Target: a volume per atom of 31.24 Å³ ± 0.01 Å³ for Zn2CdHgTe4 (I-4). Parameter varied: strain along [110] under uniaxial stress. Method: Stillinger-Weber, LAMMPS 22 Jul 2025. The protocol allows calculations at 0, +0.75, +1.5 and +2.25 % and at no intermediate or further settings.

An initial run at 0 % returns 31.00 Å³. The current result is too low. It is known that stretching a crystal usually gives it more volume, so the search moves to +1.5 %, where the value is 31.15 Å³. Estimate (straight line through the last two runs): about +2.40 %. Next run at +2.25 %, nearest available. Result: 31.24 Å³. This meets the target of 31.24 Å³: at +2.25 % the result is 31.24 Å³, after three runs in all.